One at a time, 15 crystals of space group R3m that contain arsenic are calculated with MACE-MPA-0+D3(BJ) in MACE until one gives an elastic constant C11 of 100 GPa within 3 GPa. As a starting point, the table below gives the formation energy of each candidate from earlier calculations.

```
candidate      formation energy (eV/atom)
In5Sb2As3                          -0.103
In2Tl2CdAs4Se                      -0.110
Al3In2As3P2                        -0.324
CuBiAsCl                           -0.191
In5Sb2AsP2                         -0.083
In5As3P2                           -0.176
In2AsP                             -0.176
Ga2In2Bi3As                         0.028
Al5SbAs2P2                         -0.379
Al5SbAs4                           -0.339
InTl3CdAs4Se                       -0.036
GePbAsP                             0.141
AlGaIn3As5                         -0.227
AgBiAsI                            -0.167
Al7Sb3As4                          -0.246
```

Among crystals of space group R3m that contain arsenic, a higher formation energy has mostly gone with a lower elastic constant C11 in earlier results. The choice of candidates follows this trend.

The first candidate, Al7Sb3As4, gives an elastic constant C11 of 116 GPa.

Next is In5As3P2, whose formation energy of -0.176 eV/atom is higher. Its result is 102 GPa.

The result matches the target of 100 GPa, so this crystal is the one sought.